We want to find, among 14 films with (100) faces, one whose electron affinity is 3.1 eV to within 0.1 eV. Each candidate is calculated in turn with PBE in GPAW.

We start from the band gap of each candidate, which earlier calculations provide, as shown in the following table.

| candidate | crystal structure | film | band gap (eV) |
|---|---|---|---|
| MgF2(100) | – | 9 Å, F at the surface | 6.4 |
| AlGa2Sb3(100) | I-4m2 | 6.6 Å | 0.1 |
| ZrTiO4(100) | – | 8 Å, O at the surface | 3.0 |
| Si4Ge(100) | C2/m | 16.9 Å, H-capped | 0.9 |
| Pd2TeSe3(100) | P2_1 | 6.1 Å | 0.7 |
| VPO4(100) | I-4 | 7.9 Å | 0.5 |
| Si2GeN4(100) | P2_1/m | 13.5 Å | 1.0 |
| GeSnO4(100) | P-42_1m | 9.3 Å | 1.5 |
| TiGeO4(100) | Cmmm | 9.7 Å | 1.0 |
| MgZnO2(100) | Ama2 | 4.9 Å | 1.8 |
| MgHg2Te2Se(100) | I-4m2 | 4.6 Å | 1.3 |
| Ga2BAs3(100) | Imm2 | 5.7 Å | 0.2 |
| CaCdF4(100) | Pmmn | 5.8 Å | 3.7 |
| In3SbAsP(100) | Imm2 | 8.9 Å | 0.6 |

To pick candidates, we rely on what earlier results for films with (100) faces show: those with a larger band gap mostly have a smaller electron affinity. For MgHg2Te2Se(100), the first candidate, the calculation yields 4.2 eV. Because the result is too high, we choose ZrTiO4(100) next, whose band gap of 3.0 eV is larger. Its value is 3.9 eV. That is too high, so a crystal with a larger band gap is next: CaCdF4(100), whose band gap is 3.7 eV. It gives 3.1 eV. This is the crystal we were looking for, so the search ends here, after three runs.